## Screening crystals that contain tin for a chosen mean nearest-neighbour distance

Which of 10 crystals that contain tin has a mean nearest-neighbour distance of 2.8704 Å, within 0.0300 Å? We calculate the mean nearest-neighbour distance one candidate at a time with PBEsol in GPAW 26.7.0.

For all candidates, the mean atomic mass is known in advance:

```
candidate              mean atomic mass (u)
Cd2SnPb5Te6Se2 (Fmmm)                143.94
CdSnO3 (C2/m)                         55.82
SnH (P4_2/mmc)                        59.86
Cu5AuSn6 (C2/m)                      102.25
AlSn3N (Pm-3m)                        79.42
Ca2HfSnO6 (P4mm)                      47.34
SnPbO3 (R32)                          74.78
Si4Ge3Sn (P3m1)                       56.12
Cu2Au2SnSb (I4mm)                    126.92
K2GeSnCl6 (Pm)                        48.22
```

We use a trend from earlier results for crystals that contain tin: where the mean atomic mass is higher, the mean nearest-neighbour distance is mostly larger.

1. First candidate: Ca2HfSnO6, with 2.0964 Å.
2. Too low. Next is Cd2SnPb5Te6Se2, whose mean atomic mass is higher, at 143.94 u. The result is 3.0501 Å.
3. A line through the last two points suggests a mean atomic mass of roughly 125.74 u. Among those left, Cu2Au2SnSb is closest at 126.92 u and gives 2.6798 Å.

The search ends without a match. The results so far and the search rule point to a mean atomic mass between 126.92 u and 143.94 u. No untried candidate lies in that range. The closest result was for Cd2SnPb5Te6Se2, at 3.0501 Å.